For Al2GaN3 (P-3m1), the band gap should come to 3.94 eV, within 0.05 eV, and the task is to find the biaxial strain in the (10-10) plane that does this. Calculations are made with GLLB-SC in GPAW 26.7.0. The structures used here come from earlier relaxations with PBEsol. The calculations can be set up at 0, +1.2, +2.4 and +3.6 %, and at no other settings.

Starting at 0 %, the calculation gives 4.98 eV.

The value from the first run, taken at an end of the range, was too high. The settings left to try all lie on the same side of it. Of these, +1.2 % is next, with a result of 4.62 eV.

From the last two runs, a linear estimate gives +3.5 %. The closest setting available is +3.6 %, and it gives 3.93 eV.

The target is reached at +3.6 %, where the value is 3.93 eV. In total, three runs were made.

For reference, here are all of these runs in the order they were carried out.

| strain (%) | band gap (eV) |
|---|---|
| 0 | 4.98 |
| 1.2 | 4.62 |
| 3.6 | 3.93 |